## Density of Ta3Mo3C4 (P3m1) as a function of biaxial strain in the (0001) plane

The aim is to find the biaxial strain in the (0001) plane at which the density of Ta3Mo3C4 (P3m1) reaches 11.92 g/cm³, within 0.02 g/cm³. This is determined by calculations with PBE in VASP. The admissible settings for a run are limited to -0.8, 0, +0.8 and +1.6 %.

Starting at 0 %, the calculation gives 11.80 g/cm³. At this stage the result was too low. It is known that stretching a crystal usually lowers its density. Accordingly, the search moved to -0.8 %, where the calculated value was 11.92 g/cm³. As this is within the tolerance of the target value, no further runs were made. The search required two runs.